For ZrTa2C3 (C2/m), the biaxial strain in the (001) plane is varied until the volume per atom comes within 0.02 Å³ of 12.08 Å³. All runs use MACE-MPA-0 in MACE 0.3.16. The settings that can be computed are 0, +0.75, +1.5 and +2.25 %.

At 0 %, the first result is 11.73 Å³.

So far the result is too low. Since stretching a crystal usually gives it more volume, the search moves to +1.5 %. The value there is 11.95 Å³.

A linear estimate from the last two runs puts the target near +2.39 %. The run is made at +2.25 %, the closest available setting. The result is 12.07 Å³.

The search ends here, after three runs. The result is within the tolerance.